Among 15 crystals that contain strontium, I want the one whose elastic constant C12 comes to 47 GPa within 4 GPa. The elastic constant C12 is calculated with PBEsol in the unnamed plane-wave code, candidate by candidate. The mean nearest-neighbour distance of every candidate is known from earlier calculations. I list them here.

```
candidate       structure  mean nearest-neighbour distance (Å)
BaSrHfSnO6         P4/nmm                               2.2176
SrMgGe              P-6m2                               2.9184
SrPt2Si            P6_222                               2.5473
SrTi2PbO6          P4/mmm                               2.1089
SrCaTe2            P4/mmm                               3.2298
SrZn2Ag            P4/mmm                               2.8271
SrNiGe3              I4mm                               2.5232
Sr3TaAl3Si2O14       P321                               1.8113
K5Sr2Sb3           I4/mmm                               3.5082
Sr6SiSN2           P4/mmm                               2.7138
Sr2LiReO6           Fm-3m                               2.0656
SrSi2           CdI2 type                               2.6475
Sr2MnGeO6           P-3m1                               2.0620
Sr6GeSN2           P4/mmm                               2.7172
Sr3P2O8              R-3m                               1.7596
```

Among crystals that contain strontium, a larger mean nearest-neighbour distance has mostly gone with a lower elastic constant C12 in earlier results, so I let the mean nearest-neighbour distance guide my choice. For Sr3TaAl3Si2O14, the first candidate, the elastic constant C12 is 65 GPa. The result is too high. Next is SrTi2PbO6, with a mean nearest-neighbour distance of 2.1089 Å, which is larger. It gives 115 GPa. For SrTi2PbO6 the value went the wrong way despite its mean nearest-neighbour distance, so the rule of thumb does not hold every time. The search continues. Since the value is too high, I pick SrCaTe2, whose mean nearest-neighbour distance is larger at 3.2298 Å. Result: 35 GPa. The linear estimate from the last two results is a mean nearest-neighbour distance of roughly 3.0617 Å. The closest remaining candidate is SrMgGe, at 2.9184 Å. Result: 29 GPa. The result for SrMgGe moved away from the target, against the rule of thumb, so mean nearest-neighbour distance is not all that counts. I carry on. Since the value is too low, I pick SrSi2, whose mean nearest-neighbour distance is smaller at 2.6475 Å. Result: 50 GPa. This crystal meets the target of 47 GPa, and the search is over.